We want to find the biaxial strain in its plane at which WMoTe4 (single layer) has a mean nearest-neighbour distance of 2.7363 Å, to within 0.0020 Å. The calculations use PBE in GPAW 26.7.0. In this set of calculations, runs are possible at -2.4, -1.2, 0, +1.2 and +2.4 % and nowhere in between.

The first run, at +1.2 %, gives 2.7397 Å.

The current value is too high. From physics, stretching a crystal usually moves its atoms apart, so the search moves on to -1.2 %. The result is 2.7238 Å.

Between -1.2 % and +1.2 % lies the answer, so we go to 0 % next. The result is 2.7314 Å.

The results for the neighbouring settings 0 % and +1.2 % bracket 2.7363 Å, but both fall outside the tolerance. The nearest is +1.2 %, at 2.7397 Å. If we interpolate in a straight line, the target sits at about +0.7 %.